One candidate at a time, HSE06 calculations in VASP give the electron affinity of 13 films with (11-20) faces until one reaches 3.23 eV, within 0.08 eV. Geometries were taken from PBE relaxations done before these calculations.

Below, the band gap of each candidate, taken from earlier calculations.

```
candidate          crystal structure                    film  band gap (eV)
AlGaCu2O4(11-20)               P-3m1                   7.4 Å            2.3
MgCdS2(11-20)                   P3m1                   4.1 Å            3.9
Al4SbAsP2(11-20)                 R3m                   4.1 Å            2.6
Al4C3(11-20)                    R-3m                   8.4 Å            1.7
LiGaSe2(11-20)                     –  8 Å, Se at the surface            2.3
RhAgO2(11-20)                   R-3m                   6.2 Å            1.3
Al2AsP(11-20)                   P3m1                  11.9 Å            2.3
LuF3(11-20)                    P-3m1                   3.9 Å            9.6
AlGaSbP(11-20)                  P3m1                   6.2 Å            1.1
SrCaAl4Si4(11-20)                  –  8 Å, Sr at the surface            0.8
Li2ICl(11-20)                   R-3m                   4.0 Å            5.4
Al2BAs3(11-20)                  P3m1                   7.7 Å            1.5
Si3GeSn2(11-20)                 P3m1         6.3 Å, H-capped            2.1
```

Earlier results for films with (11-20) faces show that a larger band gap mostly goes with a smaller electron affinity. This guides the choice.

LuF3(11-20) comes first, with an electron affinity of 2.09 eV. The last result is below the target, so the search moves to a smaller band gap. MgCdS2(11-20), with 3.9 eV, gives 3.22 eV. The search ends here, after two runs. This crystal is the one sought.